## A search of crystals of space group Fmm2 that contain molybdenum for a prescribed formation energy

One of 9 crystals of space group Fmm2 that contain molybdenum is to be identified whose formation energy comes to -0.228 eV/atom, within 0.010 eV/atom. The candidates are calculated in turn with PBE in VASP.

The following table lists the candidates together with their volume per atom, taken from earlier calculations.

```
candidate  volume per atom (Å³)
TiTaAl9Mo                15.609
VCo2MoSi2                13.998
Ta3Co2Mo                 15.182
Ti3Co2Mo                 14.373
Nb2WMo2                  16.702
NbWMo                    16.566
TaWMo                    16.638
VWMoSi6                  13.398
TaW2Mo2                  16.365
```

Earlier results for crystals of space group Fmm2 that contain molybdenum show that those with a larger volume per atom mostly have a higher formation energy. This guides the choice of the next candidate. The search begins with Nb2WMo2. Its formation energy is -0.047 eV/atom. Too high a result calls for a smaller volume per atom. The candidate Ta3Co2Mo, at 15.182 Å³, gives -0.195 eV/atom. The result exceeds the target. The next candidate is therefore Ti3Co2Mo, whose volume per atom is smaller at 14.373 Å³. Its result is -0.230 eV/atom. This crystal is therefore the one sought, and the search ends.